Calculations with r2SCAN in VASP are used to determine the strain along [010] under uniaxial stress at which ZnCdSeS (Pm) attains a transverse strain of 0.631 %, to within 0.060 %. Only the settings -2, -1, +1 and +2 % are open to calculation, which means that the value in question has to be located within this fixed set.

At +2 %, the starting point, the result is -0.645 %. It is known that a crystal that is stretched in one direction usually shrinks across it. With the current value too low, this fixes the side on which the search must continue, and the run with -1 % returned 0.312 %. Drawing a straight line through the last two points, one expects the target near -2.0 %. The run at -2 %, the nearest setting to this, yields 0.623 %. At -2 % the value of 0.623 % is close enough to 0.631 %, and the search is complete after three runs.